Using HSE06 in VASP 6.6.1, the band gap was calculated for one candidate at a time, to find which of 11 crystals that contain boron reaches 1.594 eV, within 0.080 eV. Structures were relaxed with r2SCAN first, and the properties were then calculated on those fixed structures with a different method. The candidates are listed below together with their mean atomic mass, which was already available.

| candidate | mean atomic mass (u) |
|---|---|
| B2PN (Pmc2_1) | 16.7 |
| Ga2BAs3 (P3m1) | 62.5 |
| InBPN (Pmc2_1) | 42.7 |
| B3SbAsP (Imm2) | 43.3 |
| InBN2 (P-4m2) | 38.4 |
| YSc4BN6 (P2/m) | 30.3 |
| B2SeC (I-42d) | 28.2 |
| AlB2As3 (P3m1) | 45.6 |
| MoB2 (R-3m) | 39.2 |
| Al3BAsP3 (Pmm2) | 32.4 |
| Sc3Al3In5BN12 (P31m) | 40.4 |

Among crystals that contain boron, a higher mean atomic mass has mostly gone with a smaller band gap in earlier results, and the search uses this. A first calculation for YSc4BN6 yields a band gap of 1.268 eV. Below the target, so the search turns to a lower mean atomic mass. For B2SeC, with a mean atomic mass of 28.2 u, the result is 1.588 eV. This crystal meets the target of 1.594 eV and is the one we wanted. The search took two runs.